## A wanted density for MoSe2 (R3m) by adjusting the strain along [11-20] under uniaxial stress

At which strain along [11-20] under uniaxial stress does the density of MoSe2 (R3m) reach 7.24 g/cm³, within 0.01 g/cm³? Runs with LDA in SIESTA 5.4.2 answer this. Only the settings -3, -2, -1 and 0 % are available for calculation, and no values in between can be run.

The search begins at −1 %, with a result of 7.20 g/cm³. It is known that stretching a crystal usually lowers its density. Because the current value is too low, the next run used −2 % and obtained 7.23 g/cm³. This is within the tolerance. The search is complete after two runs.